## Locating the biaxial strain in the (10-10) plane at which GaBO3 (R-3c) reached the desired band gap

Calculations with PBEsol in the unnamed plane-wave code were made to find at which biaxial strain in the (10-10) plane the band gap of GaBO3 (R-3c) would come to 3.576 eV, with a tolerance of 0.030 eV. No settings other than 0, +1, +2 and +3 % could be used for the runs.

The value obtained in the first run, at 0 %, was 4.164 eV. The first run used the extreme setting at one end of the available range, and its value was already too high. Only settings on one side of it could therefore bring the value down, and the next run used +1 %, which gave 3.982 eV. By a linear estimate through the last two points, the target lay at about +3.2 %. At +3 %, the nearest setting that could be used, the result was 3.574 eV. Since the value was within the tolerance, the search concluded, having required three runs in all.

The complete record of runs, in the order in which they were made, is given in the following table.

```
strain (%),band gap (eV)
0,4.164
1,3.982
3,3.574
```